Target: a strain normal to the plane of -0.29 % for CaMg14Nb (P-6m2), within 0.07 %. Variable: biaxial strain in the (0001) plane. Method: PET-OMat-S in UPET. The set of possible settings is fixed. It consists of -1.6, -0.8, +0.8 and +1.6 %.

A first calculation at +1.6 % yields -0.66 %. Because a crystal that is stretched in a plane usually gets thinner across it and the current value is too low, the next setting to try is +0.8 %. This yields -0.33 %. That meets the tolerance, and the search stops after two runs.